The question is which biaxial strain in its plane gives InSe (single layer) an electron affinity of 4.23 eV, within 0.02 eV. It was answered by calculations with PW91 in PySCF 2.15.1. Be aware that the structures were not relaxed with the same method. The relaxation was done earlier with PBEsol. Calculations are available only at the following settings: -1.5, -0.75, 0, +0.75 and +1.5 %.

A first calculation at 0 % yields 4.31 eV.

Too high so far, and one point is not enough to choose a direction. The second run, at +1.5 %, gives 4.50 eV.

A straight line through the last two runs reaches the target at about -0.63 %. The nearest available setting is -0.75 %, which gives 4.22 eV.

That meets the target within the tolerance, which ends the search after three runs.

The following table gathers the runs described above, listed in the sequence in which they were made.

```
strain (%)	electron affinity (eV)
0	4.31
1.5	4.50
-0.75	4.22
```